**Searching crystals of three elements for a target band gap**

Which of 12 crystals of three elements has a band gap of 2.47 eV, within 0.10 eV? This is found by calculations with LDA+U in SIESTA 5.4.2, one candidate at a time. A separate method, PBEsol, was used earlier to relax the structures. The candidates are listed below, with their known mean atomic mass.

| candidate | structure | mean atomic mass (u) |
|---|---|---|
| ZnCr2O4 | spinel | 33.34 |
| Cu4SO | P-43m | 50.37 |
| Ca3VSe4 | Pm-3m | 60.88 |
| KNbO3 | R3m | 36.00 |
| ZnSiO3 | R32 | 28.29 |
| CuSiO3 | R32 | 27.93 |
| TiSi2O6 | C222 | 22.23 |
| MgSiO3 | C2/c | 20.08 |
| SiC2O6 | C222 | 16.46 |
| NiWO4 | P2/c | 51.09 |
| NbCuO3 | R3c | 40.89 |
| Ca3VO4 | Pm-3m | 29.40 |

Among crystals of three elements, a higher mean atomic mass has mostly been found together with a smaller band gap. The choice of candidates is guided by this.

1. The first candidate is ZnSiO3. Its band gap comes out as 3.42 eV.
2. The result is too high. A higher mean atomic mass is therefore sought. KNbO3 is chosen (36.00 u), and it gives 2.01 eV.
3. The last two results are joined by a straight line. It meets the target near a mean atomic mass of 33.48 u. So ZnCr2O4 is taken, at 33.34 u, and gives 2.46 eV.

This crystal is accordingly the one looked for, and no further crystals are examined.